This entry records a search among 15 crystals of space group P3m1 for one with a volume per atom of 13.9 Å³, within 0.7 Å³. Candidates are calculated one after another with LDA, using CP2K. The table below gives the known mean atomic mass of every candidate.

```
candidate     mean atomic mass (u)
Ge11Sn                          76
Zn2SbI                          95
In2SbAs                        107
ScSbTe3                        110
AlB3As2N6                       24
GaGe2SbTe5                     108
Si3C                            24
Al2InSbP2                       59
Al5Ga3As8                       59
YCuTe2                         102
Zn2CdHgTe4                     119
Sc3GaIn2N6                      43
Al8Se7S                         50
Zn2CdHgSe2S2                    83
Ga8Te2Se3S3                     72
```

Among crystals of space group P3m1, a higher mean atomic mass has mostly gone with a larger volume per atom in earlier results. The search uses this to pick the next candidate.

Starting with Zn2SbI, the result is 29.6 Å³.

This is too high, so a crystal with a lower mean atomic mass is tried next: Si3C, whose mean atomic mass is 24 u. It gives 14.1 Å³.

That matches the target of 13.9 Å³, and the search stops after two runs.